At what thickness of a film with (110) faces does the minimum direct gap of InCuSe2 (I-42d) reach 0.946 eV, within 0.030 eV? Calculations with PBEsol in VASP answer this. Runs are possible only at 6.1, 8.2, 10.2 and 12.2 Å.

Start at 12.2 Å. This gives 0.451 eV. The value from the first run is too low. That run used an extreme setting, so every remaining setting lies on one side. We try 8.2 Å next and get 0.664 eV. The direction was right, the step too small. Next is 6.1 Å, which gives 0.952 eV. Close enough to the target of 0.946 eV. The search ends after three runs.